Matching a required minimum direct gap within crystals that contain yttrium

Among 12 crystals that contain yttrium, I looked for one with a minimum direct gap of 1.05 eV to within 0.09 eV, running LDA in CP2K on one candidate after the other.

Here is the mean nearest-neighbour distance of each candidate, taken from earlier calculations:

```
candidate     structure  mean nearest-neighbour distance (Å)
Y5InN6             C2/m                                 2.36
YInCu2O4           C2/m                                 1.90
YAlBN3             P3m1                                 1.78
YBi2ClO4         P4/mmm                                 2.37
Y2AlInN4           P2/m                                 2.23
Y2MgP2Br2           R3m                                 2.60
Y2CdSe4            P3m1                                 2.61
Y2ScInN4           P2/m                                 2.31
YNiBi      half-Heusler                                 2.74
CsYCdN2           P-4m2                                 2.47
YAgO2          P6_3/mmc                                 2.08
LaYGa2O6         P4/mmm                                 2.06
```

In earlier results for crystals that contain yttrium, the mean nearest-neighbour distance and the minimum direct gap mostly move in opposite directions. A larger mean nearest-neighbour distance therefore points to a smaller minimum direct gap, and that guides the choice. The first candidate is YAlBN3, with a minimum direct gap of 2.32 eV. That is too high, so the next pick has a larger mean nearest-neighbour distance: Y2AlInN4, with 2.23 Å. It gives 1.48 eV. Linearly, the last two results point to a mean nearest-neighbour distance near 2.46 Å. The next candidate is CsYCdN2, whose mean nearest-neighbour distance of 2.47 Å is nearest, and it gives 1.34 eV. The last result lies above the target. Going to a larger mean nearest-neighbour distance, the choice is Y2MgP2Br2 with 2.60 Å, giving 1.08 eV. That result is within the tolerance of the target, so this is the crystal the search was after.